### Biaxial strain in the (001) plane as a control of the product of resistivity and mean free path in YS (rock salt)

At which biaxial strain in the (001) plane does the product of resistivity and mean free path of YS (rock salt) come to 9.975 ×10⁻¹⁶ Ω m², within 0.009 ×10⁻¹⁶ Ω m²? We answer this with r2SCAN calculations in the unnamed plane-wave code. Calculations are available only at -1.6, -0.8, 0, +0.8 and +1.6 %.

We begin at 0 %, which gives 9.993 ×10⁻¹⁶ Ω m². The result lies above the target. To establish the direction, a second run at -1.6 % is needed, and it gives 9.881 ×10⁻¹⁶ Ω m².

The target lies between the results at -1.6 % and 0 %, so the next run is at -0.8 %, which lies between them. It gives 9.947 ×10⁻¹⁶ Ω m². The search ends unsuccessfully: -0.8 % and 0 % are neighbours whose results enclose 9.975 ×10⁻¹⁶ Ω m², yet both miss the tolerance. Interpolating linearly gives about -0.31 %. Of the two, 0 % is closer, at 9.993 ×10⁻¹⁶ Ω m².